### The density of states near the Fermi level across crystals of space group P4/mmm that contain silicon and a match to the target

I went looking among 8 crystals of space group P4/mmm that contain silicon for one with a density of states near the Fermi level of 0.54 states/eV per atom (tolerance 0.01 states/eV per atom), running Quantum ESPRESSO 7.5 with r2SCAN on one candidate after another. All structures had been relaxed with PBE first, and I used them as they were. These are the candidates, each with its known mean atomic mass:

```
candidate  mean atomic mass (u)
CoNiSi2                      43
FeSi2                        37
TiNiSi2                      41
IrRuSi4                      68
TiPtSi2                      75
Nb2SiC                       56
TiPdSi2                      53
TiIrSi2                      74
```

From what we already know about crystals of space group P4/mmm that contain silicon, a higher density of states near the Fermi level usually comes with a higher mean atomic mass. That guided the next pick.

1. I began with FeSi2 and found a density of states near the Fermi level of 0.36 states/eV per atom.
2. As the last result was too low, the search moved to a higher mean atomic mass and took TiPtSi2 (75 u), giving 0.56 states/eV per atom.
3. The result exceeded the target, and a candidate with a lower mean atomic mass was chosen, IrRuSi4 at 68 u. This gave 0.54 states/eV per atom.

So this one fits, and I did not need to look further.